The question addressed here is at which pressure the bulk modulus of CdF2 (fluorite) reaches 122.6 GPa, within 2.0 GPa, and calculations with VASP at the PBEsol level are used to answer it. It should be kept in mind that the available settings are limited to 0, 2.5, 5 and 10 GPa.

The first run, at 5 GPa, gives 133.8 GPa. Being too high, the value calls for a second run to find the direction, and at 0 GPa this yields 109.7 GPa.

A linear estimate based on the two latest runs gives roughly 2.7 GPa, and the calculation at the closest available setting, 2.5 GPa, returns 121.8 GPa. This value is within the tolerance of the target, so no further runs were needed, and the search was complete after three runs.